### Finding the pressure at which InAgAu2Sn (P3m1) reaches a target lattice parameter c

Target: a lattice parameter c of 5.9539 Å for InAgAu2Sn (P3m1), within 0.0090 Å. Setting to vary: pressure. Each value is calculated with revPBE in SIESTA. The setting is limited to a fixed set. It can take 0, 2, 4 and 6 GPa, and nothing in between.

The search begins at 0 GPa, where the value is 6.0323 Å. The value so far is too high. Since pressure usually shortens the lattice parameters, the next setting is 4 GPa. It gives 5.8988 Å.

The last two runs define a straight line. It meets the target at roughly 2.3 GPa. At 2 GPa, the nearest setting, we get 5.9526 Å. That is close enough to 5.9539 Å. We stop here.

The table lists all runs described above, in the order they were made.

| pressure (GPa) | c (Å) |
|---|---|
| 0 | 6.0323 |
| 4 | 5.8988 |
| 2 | 5.9526 |